Calculations with r2SCAN in VASP 6.6.1 were used to find the biaxial strain in the (0001) plane at which ZnTe (wurtzite) has a phonon-limited electron mobility at 300 K in the strained plane of 1108.9 cm²/(V s), within 6.0 cm²/(V s). For the mobility, the bands were fitted to HSE06 in VASP, and the electron–phonon couplings come from a GGA in Quantum ESPRESSO. Only the settings -1.2, 0, +1.2 and +2.4 % can be computed.

We started at +1.2 % and obtained 1051.1 cm²/(V s). The value was too low, but one run cannot show the direction. We therefore ran a second calculation at -1.2 % and obtained 1127.1 cm²/(V s). The runs at -1.2 % and +1.2 % enclose the target. The next run, at 0 %, gave 1111.8 cm²/(V s). This meets the tolerance. In total, the search required three runs. From interpolation between the runs, exactly 1108.9 cm²/(V s) corresponds to about +0.06 %.